**ZrTiGe2O6 (Pmm2): finding the right pressure for a target band gap**

Take ZrTiGe2O6 (Pmm2). Which pressure gives it a band gap of 1.421 eV, to within 0.006 eV? We'll find out by running PBEsol in Quantum ESPRESSO. The choices are 0, 3, 6 and 12 GPa. Those are the only settings we can run.

We start at 0 GPa. That gives 1.486 eV. Too high at the extreme setting. So we can drop that end and look only the other way. 6 GPa is next. The result is 1.419 eV.

This one is within the tolerance. So we are finished. It took two runs. If we interpolate between the runs, we'd hit exactly 1.421 eV at about 5.82 GPa.